The question is which share of Al replaced by Ga gives Al4InN5 (R-3m) a lattice parameter a of 5.212 Å, within 0.009 Å. It is answered by calculations with MACE-MPA-0+D3(BJ), carried out in MACE. Calculations are available only at the following settings: 0, 37.5, 62.5, 75 and 100 %.

Starting at 100 %, the result is 5.290 Å.

The search proceeds to 75 % and obtains 5.250 Å. This follows from the first run, made at the edge of the range, having returned too high a value, which left only one side to explore.

A linear estimate from the last two runs puts the target at about 51 %. The closest setting available is 62.5 %, and it gives 5.231 Å.

The change was in the right direction but too small. Going on to 37.5 % gives 5.185 Å.

The search ends without a suitable setting. The target of 5.212 Å lies between the results for the adjacent settings 37.5 % and 62.5 %, yet both fall outside the tolerance. The closer of the two is 62.5 %, with 5.231 Å. A straight line between them reaches the target at roughly 52 %.